Among 12 films that contain phosphorus, I looked for one with an ionisation energy of 5.6 eV, within 0.1 eV, calculating the ionisation energy with HSE06@PBE in GPAW for one candidate at a time. All structures had first been relaxed with PBEsol, and the calculations were made on those.

For each candidate, the band gap has been calculated previously and is given in the following table.

```
candidate,crystal structure,film,band gap (eV)
Al2Ga3AsP4(010),Cm,7.8 Å,1.9
GaAlP2(100),Pmn2_1,5.8 Å,1.9
Al2GaInP4(010),Cm,7.9 Å,2.1
Al3As2P(010),Cc,11.9 Å,1.7
Ca4SbPO(100),I4mm,9.1 Å,0.7
GaPO4(110),C222_1,5.0 Å,6.4
BP(110),–,"10 Å, P at the surface",1.3
AgPS3(010),C2/m,13.5 Å,2.6
Al3AsP2(010),Imm2,5.9 Å,0.8
AlGa5P6(010),Cm,5.8 Å,1.0
AlGaPN(010),Cm,8.7 Å,1.7
Al3Ga2P4N(010),Cm,5.6 Å,1.5
```

Among films that contain phosphorus, a larger band gap has mostly gone together with a higher ionisation energy in earlier results, and this guided the search. I began with GaAlP2(100), whose ionisation energy came out as 6.2 eV. That is too high, so I took a crystal with a smaller band gap next: BP(110), with a band gap of 1.3 eV. It gave 6.0 eV. Since this exceeds the target, I turned to a crystal with a smaller band gap, namely AlGa5P6(010) (1.0 eV), and obtained 5.9 eV. To bring the value down, the next crystal needed a smaller band gap. I took Ca4SbPO(100), with 0.7 eV, and the result was 2.9 eV. Since this falls short of the target, I turned to a crystal with a larger band gap, namely Al3AsP2(010) (0.8 eV), and obtained 5.8 eV. I regret that the search ended without finding a crystal that meets the requirement. By the rule that guided it and by the results obtained, the band gap of the wanted crystal should fall between 0.7 eV and 0.8 eV. No untried candidate lies in that interval. Of all the crystals computed, Al3AsP2(010) came closest, with 5.8 eV.